The task was to find the biaxial strain in the (100) plane at which the volume per atom of PbClF (P4/nmm) reached 19.49 Å³, within 0.03 Å³. This was answered with calculations using PET-OMAD-S in UPET. Runs could be carried out only at -3, -2, -1 and 0 %.

Starting at 0 %, the calculation returned 19.86 Å³. Because stretching a crystal usually gives it more volume, a value that was too high pointed towards -2 %. The run at -2 % gave 19.50 Å³. This was within the tolerance, and the search ended there.